The question addressed here was at which biaxial strain in the (001) plane the volume per atom of GeSnSeS (Pm) would equal 26.2 Å³ to within 0.1 Å³. It was answered with rVV10 calculations in the unnamed code. The grid of settings comprised -1.5, 0, +1.5 and +3 % only.

Starting at 0 %, we obtained 25.7 Å³.

Because stretching a crystal usually gives it more volume, and the result up to that point was too low, +3 % was chosen next. It gave 26.7 Å³.

According to a linear estimate based on the last two runs, the target lay at about +1.5 %. The next run was therefore made at +1.5 %, giving 26.2 Å³.

This agreed with the target of 26.2 Å³ within the tolerance, and no more runs were needed after three runs.

In the order of execution, the runs described in this section were as follows.

| strain (%) | volume per atom (Å³) |
|---|---|
| 0 | 25.7 |
| 3 | 26.7 |
| 1.5 | 26.2 |